### Films with (0001) faces: finding a match for a target electron affinity

The question is which of 12 films with (0001) faces reaches an electron affinity of 4.47 eV, give or take 0.10 eV. Each candidate gets its own PBE calculation in CP2K 2026.2.

The table below collects the band gap of the candidates, as found in earlier calculations.

```
candidate        crystal structure                    film  band gap (eV)
Sc2O3(0001)                   R-3c                   9.6 Å          4.165
Ti3Se4(0001)                P6_3/m                   5.3 Å          0.199
MgTiO3(0001)                   R-3                  14.0 Å          2.473
ScAl2GaO6(0001)                  –  9 Å, Sc at the surface          2.696
Al2Rh4S9(0001)                   –  8 Å, Al at the surface          0.825
In2O3(0001)                   R-3c                   4.9 Å          1.156
InCu3O2(0001)                 R-3m                   6.5 Å          0.976
Al2O3(0001)                   R-3c                  13.0 Å          5.025
MgSiO3(0001)                   R-3                   9.1 Å          4.306
LiTaO3(0001)                   R-3                  19.3 Å          4.533
Rh2O3(0001)                   R-3c                  14.0 Å          0.446
In2Rh4S9(0001)                   –  8 Å, In at the surface          1.016
```

Here's a helpful pattern: among films with (0001) faces, the band gap and the electron affinity tend to move in opposite directions. A larger band gap mostly means a smaller electron affinity. Our first calculation is for Al2O3(0001), and it gives 1.57 eV. This is too low. A crystal with a smaller band gap is next. This is In2O3(0001), with a band gap of 1.156 eV. It gives 4.56 eV. This one meets the target of 4.47 eV within the tolerance, which makes it the crystal we were after.